Target for Si6GeSn5 (P3m1): mean nearest-neighbour distance of 2.4824 Å, tolerance 0.0010 Å. The setting varied is biaxial strain in the (0001) plane. Calculations use PBE in Quantum ESPRESSO. We can compute at -3, -2, -1 and 0 %, and at no setting in between.

The starting run, at 0 %, yields 2.5019 Å. Current result: too high. Because stretching a crystal usually moves its atoms apart, −2 % is the setting to try next. The run gives 2.4828 Å. This result is close enough to 2.4824 Å, and the search ends.